The aim is a minimum direct gap of 2.169 eV (tolerance 0.010 eV) for SrCaTi2O6 (Cmcm), to be reached by adjusting the biaxial strain in the (010) plane. All runs are carried out with VASP 6.6.1 at the PBEsol level. Calculations are available only at the settings -2.25, -1.5, -0.75 and 0 %.

Starting at 0 %, the calculation yields 2.092 eV.

At the outermost setting used in the first run, the value came out too low, which leaves only the settings on one side. Of these, -1.5 % is taken next and gives 2.209 eV.

On a straight line through the last two results the target lies near -0.99 %. This is approximated by -0.75 %, which gives 2.146 eV.

Although the target of 2.169 eV lies between the results for the adjacent settings -1.5 % and -0.75 %, both results are outside the tolerance, and the search is closed without a match. The closest value, 2.146 eV, is obtained at -0.75 %. Interpolating linearly between the two results gives about -1.02 % for the target.